Among 12 crystals of space group P4/nmm, we want one with an effective electron mass of 0.182 mₑ, give or take 0.010 mₑ. The calculations use PBE in VASP 6.6.1 and treat one candidate per run.

Earlier calculations give the band gap of each candidate, listed in the table below.

| candidate | band gap (eV) |
|---|---|
| ZrSO | 0.79 |
| BaZnNF | 1.55 |
| TaAsO5 | 3.50 |
| BaCdSbF | 0.31 |
| YClO | 5.12 |
| SrAgOF | 0.38 |
| SrAgSeCl | 1.08 |
| MgZn2SiO5 | 1.91 |
| CsLiBrCl | 4.12 |
| Ag2HBr | 1.20 |
| PIF4 | 1.83 |
| SrAgSeBr | 0.72 |

For crystals of space group P4/nmm, earlier results suggest that the effective electron mass is mostly larger when the band gap is larger. The choice of candidates follows this trend.

1. Our first calculation, for TaAsO5, gives an effective electron mass of 0.514 mₑ.
2. That is too high, so the next candidate has a smaller band gap: BaCdSbF, with 0.31 eV. It gives 0.185 mₑ.

This is the crystal the search was looking for.